We ask at which biaxial strain in the (100) plane the Fermi velocity of CoNiCuPt (Pmmm) reaches 2.690 ×10⁵ m/s, within 0.007 ×10⁵ m/s. PBE calculations in VASP answer this. Structural relaxation was done separately, with LDA. Calculations are available only at -1.5, -0.75, 0, +0.75 and +1.5 %.

Run one uses +1.5 % and gives 2.617 ×10⁵ m/s. The search began at an end of the available settings. That result falls short of the target. The next candidate is +0.75 %, on the only side left. It yields 2.620 ×10⁵ m/s. Still short of the target. A run further on, at 0 %, yields 2.636 ×10⁵ m/s. This moves toward the target but falls short. At -0.75 %, further on, the result is 2.688 ×10⁵ m/s. It matches the target of 2.690 ×10⁵ m/s within the tolerance. No further runs are needed.